Runs with PBEsol in Quantum ESPRESSO 7.5 determine at which shear strain between [100] and [001] the mean nearest-neighbour distance of AgBiTeO (P4/nmm) comes to 2.5910 Å, within 0.0010 Å. Calculations are available only at 0, +1.12, +2.25 and +3.38 %.

We start at 0 % and obtain 2.6149 Å. With the value of the first run too high at the extreme setting, the search can proceed in one direction only. It continues with +2.25 %, giving 2.5987 Å. Fitting a straight line to the last two runs puts the target near +3.3 %. At +3.38 %, the nearest available setting, the result is 2.5907 Å. The result is within tolerance, which ends the search after three runs.